The aim was to find the pressure that brings the mean nearest-neighbour distance of GaInSb2 (R3m) to 2.6774 Å, within 0.0030 Å. The calculations used PBEsol in VASP. Calculations are available only at 0, 1, 2 and 4 GPa.

We started at 0 GPa and obtained 2.6945 Å.

So far the result is too high. It is known that pressure usually brings the atoms closer together. The search therefore moves to 1 GPa. There the value is 2.6765 Å. This lies within the tolerance of the target value. No further runs are needed.